This search goes through 8 crystals of space group C222 to find one with an effective electron mass of 0.66 mₑ, within 0.02 mₑ. The effective electron mass is calculated with r2SCAN in VASP, one candidate at a time. Before we start, let's look at the minimum direct gap of each candidate, as found in earlier calculations.

| candidate | minimum direct gap (eV) |
|---|---|
| Zr3HfO8 | 4.6 |
| Zr2GeO6 | 5.2 |
| Mg6Te4SeS | 2.7 |
| Mg3Te2Se | 1.8 |
| ZnBeCd3Te4Se | 1.4 |
| Hf3SnO8 | 4.9 |
| ZnBe2Cl6 | 5.5 |
| ZrHf2TiO8 | 3.5 |

Among crystals of space group C222, those with a larger minimum direct gap have mostly shown a larger effective electron mass in earlier results. That rule guides the choice here.

We begin with ZnBeCd3Te4Se. Its calculated effective electron mass is 0.13 mₑ. Because the result is too low, we choose Zr3HfO8, whose minimum direct gap of 4.6 eV is larger. Its result is 0.65 mₑ. Here we have found the crystal we wanted, after two runs.